# Screening films that contain carbon for a chosen ionisation energy

The target is an ionisation energy of 5.295 eV, within 0.100 eV. The candidates are 12 films that contain carbon. Each run uses LDA in Quantum ESPRESSO 7.5 on one candidate. A prior relaxation with PBE provided the structures for these calculations. The table shows the band gap for each candidate. These values were obtained in earlier calculations.

\begin{tabular}{lrrr}
\hline
candidate & crystal structure & film & band gap (eV) \\
\hline
Rb2PdC2(11-20) & P-3m1 & 10.9 Å & 1.1 \\
Al2CO(010) & Ima2 & 7.8 Å & 0.5 \\
SrCO3(010) & Pnma & 10.3 Å & 3.7 \\
HfC(110) & zinc blende & 3.6 Å & 0.6 \\
LiBC5(010) & – & 12 Å, C at the surface & 0.2 \\
CO2(001) & P4\_12\_12 & 8.5 Å & 5.5 \\
Si2GeC(11-20) & P3m1 & 7.1 Å & 0.3 \\
SiC(110) & zinc blende & 12.4 Å, H-capped & 1.8 \\
BaCO3(11-20) & R3m & 8.1 Å & 3.8 \\
Li2CO3(001) & C2/c & 11.5 Å & 5.0 \\
ZrSiC2(11-20) & R3m & 9.9 Å & 0.7 \\
Si2CN4(100) & Aea2 & 13.8 Å & 3.6 \\
\hline
\end{tabular}

Among films that contain carbon, a larger band gap mostly goes with a higher ionisation energy. The search uses this to pick candidates.

The first run is for Si2CN4(100). It gives 6.863 eV. This is above the target. The next crystal is SiC(110), whose band gap of 1.8 eV is smaller. It gives 5.232 eV. The tolerance is met. The search ends after two runs.